Using LDA in CP2K 2026.2, we look for the biaxial strain in the (110) plane that brings the band gap of ZrO2 (I4_1/amd) to 3.82 eV, with a tolerance of 0.01 eV. The available settings are limited to -3, -2, -1 and 0 %.

The first calculation is done at 0 %. It comes out at 3.88 eV. The first run already used a setting at one end of the range, and its result came out too high. That leaves only the settings on one side, so the next run uses −2 %, which gives 3.75 eV. A straight line through the last two runs reaches the target at about −0.9 %. The nearest setting available is −1 %, which gives 3.82 eV. This is close enough to the target, and no further runs are needed.